Ba3TiO5 (I4/mcm) and pressure: a step-by-step search for a wanted lattice parameter a

In this example we want to find the pressure at which the lattice parameter a of Ba3TiO5 (I4/mcm) comes to 7.266 Å, within 0.020 Å. We answer this with calculations using PBE in VASP 6.6.1. Only 0, 4, 8 and 16 GPa are available as settings for the runs, and any answer must be chosen from among them.

At 16 GPa, the starting point of the search, the result is 6.965 Å. Because the current value is too low, we need to push it the other way. Here a basic physical fact helps: pressure usually shortens the lattice parameters. Following it, we choose 4 GPa and obtain 7.269 Å.

The result lies within the tolerance, which means the search is finished. Reaching 7.266 Å took two runs. For a more precise answer, interpolation between the runs puts exactly 7.266 Å at about 4.12 GPa.